The task is to identify, among 9 films that contain nickel, a crystal whose density of states near the Fermi level equals 0.769 states/eV per atom within 0.030 states/eV per atom. Calculations are performed with PBEsol in VASP 6.6.1 for one candidate at a time. Earlier calculations provide the mean nearest-neighbour distance for every candidate, and these values are collected in the table below.

<table>
<tr><th>candidate</th><th>crystal structure</th><th>film</th><th>mean nearest-neighbour distance (Å)</th></tr>
<tr><td>Ni7RuSi4(100)</td><td>C2/m</td><td>10.1 Å</td><td>2.289</td></tr>
<tr><td>Co4NiPt2(100)</td><td>C2/m</td><td>12.7 Å</td><td>2.428</td></tr>
<tr><td>Mn2NiO3(10-10)</td><td>P-3m1</td><td>5.3 Å</td><td>1.932</td></tr>
<tr><td>Ni3Sn2Bi2(001)</td><td>C2/m</td><td>15.7 Å</td><td>2.598</td></tr>
<tr><td>CoNiB2(001)</td><td>P2_1/m</td><td>10.7 Å</td><td>1.919</td></tr>
<tr><td>CoNiPt(100)</td><td>P4/nmm</td><td>6.6 Å</td><td>2.414</td></tr>
<tr><td>Ni2Ir3W5(100)</td><td>–</td><td>11 Å, Ni at the surface</td><td>2.619</td></tr>
<tr><td>CoNiSi4(100)</td><td>C2/m</td><td>18.5 Å</td><td>2.283</td></tr>
<tr><td>HfTiNi2Si4(100)</td><td>–</td><td>8 Å, Hf at the surface</td><td>2.391</td></tr>
</table>

Earlier results for films that contain nickel show that those with a larger mean nearest-neighbour distance mostly also have a higher density of states near the Fermi level, and this guides the choice of the next candidate. We begin with CoNiSi4(100), and the calculation gives 0.195 states/eV per atom. Because the last result is too low, we move to Ni2Ir3W5(100), whose mean nearest-neighbour distance of 2.619 Å is larger. The calculation yields 0.775 states/eV per atom. With this value inside the tolerance, the crystal sought has been found, and the search ends after two runs.